The aim here is to find the pressure at which Y3Pd4 (R-3) attains a lattice parameter a of 13.028 Å, to within 0.009 Å. The answer comes from calculations with r2SCAN, run in VASP 6.6.1. Calculations are available only at the following settings: 0, 1, 2 and 4 GPa.

The first run, at 0 GPa, gives 13.209 Å. It is well established that pressure usually shortens the lattice parameters. As the current result was too high, the setting 1 GPa was the sensible next choice, and it returned 13.162 Å. On a linear estimate from the last two runs, the target lies near 3.9 GPa. The nearest setting on offer is 4 GPa, with a result of 13.032 Å. The result falls within the tolerance, which concludes the search.